### Finding a target maximum zone-centre phonon frequency without LO shift among crystals that contain calcium

The task is to find, among 10 crystals that contain calcium, a crystal with a maximum zone-centre phonon frequency without LO shift of 246.1 cm⁻¹, within 6.0 cm⁻¹. Candidates are calculated one after another with optB88-vdW in CP2K.

The following table gives the volume per atom of the candidates, as obtained in earlier calculations.

| candidate | structure | volume per atom (Å³) |
|---|---|---|
| Ca2AsBr | P-6m2 | 33.30 |
| CaCl2 | Pnnm | 27.51 |
| CaLa2Sc | P-3m1 | 35.19 |
| SrCaSi | Pnma | 29.85 |
| SrCa2As2 | P-3m1 | 30.50 |
| CaPCl | I4mm | 27.50 |
| CaCN2 | R-3m | 14.60 |
| CaLa2Ti | P-3m1 | 33.05 |
| KCaBi | P4/nmm | 40.78 |
| Ca2PCl | R-3m | 25.42 |

Since earlier results for crystals that contain calcium show that a larger volume per atom mostly comes with a lower maximum zone-centre phonon frequency without LO shift, the candidates are chosen with this in mind.

We begin with CaLa2Ti, which gives 170.0 cm⁻¹. Too low. We move to a smaller volume per atom and take SrCa2As2, whose volume per atom is 30.50 Å³. The result is 213.7 cm⁻¹. A linear estimate from the last two results suggests a volume per atom of about 28.61 Å³. The closest remaining candidate is CaCl2, at 27.51 Å³, which yields 250.3 cm⁻¹. This agrees with the target of 246.1 cm⁻¹ within the tolerance, which identifies the crystal sought after three runs.